Which of 10 crystals that contain zirconium has a shear modulus of 8 GPa, within 1 GPa? We calculate the shear modulus for one candidate at a time, using PET-MAD-S 1.6+D3(BJ) in UPET 0.3.1. Earlier calculations provide a useful starting point. The table lists the volume per atom of every candidate.

| candidate | volume per atom (Å³) |
|---|---|
| ZrZn4SiGeSnN8 (P1) | 11.983 |
| ZrHfPt2Se8 (C2/m) | 23.204 |
| ZrHfTiS6 (R3) | 21.295 |
| Zr3SnSe6S2 (Pm) | 25.097 |
| NaLiZrMoO6 (R3) | 11.521 |
| ZrSnS4 (P2/m) | 22.999 |
| Zr2Hf3S10 (C2/m) | 22.491 |
| ZrSn3Se8 (P-3m1) | 26.022 |
| Zr4HfSn3S16 (C2/m) | 22.944 |
| ZrHfBr8 (P2) | 32.131 |

In earlier results for crystals that contain zirconium, crystals with a larger volume per atom mostly show a lower shear modulus. The choice of candidate follows this trend.

We start the search with Zr2Hf3S10 and obtain 24 GPa. That is too high, so next we pick a crystal with a larger volume per atom: ZrSn3Se8, at 26.022 Å³. It gives 19 GPa. Too high. To bring the value down, we move to a larger volume per atom. The next candidate is ZrHfBr8 with 32.131 Å³, and it gives 8 GPa. We are now within the tolerance, so this is the crystal the search was meant to find.